The task is to find the biaxial strain in the (001) plane that brings the mean nearest-neighbour distance of Al3Cu2Ir (Cmmm) to 2.592 Å, within 0.002 Å. Each run uses PET-OMAD-S in UPET 0.3.1. Runs are possible at 0, +1.2, +2.4 and +3.6 % only.

A first run at +1.2 % returns 2.562 Å. The value so far is too low. Since stretching a crystal usually moves its atoms apart, the search moves to +3.6 %, which gives 2.591 Å. This meets the target of 2.592 Å within the tolerance, so no further run follows.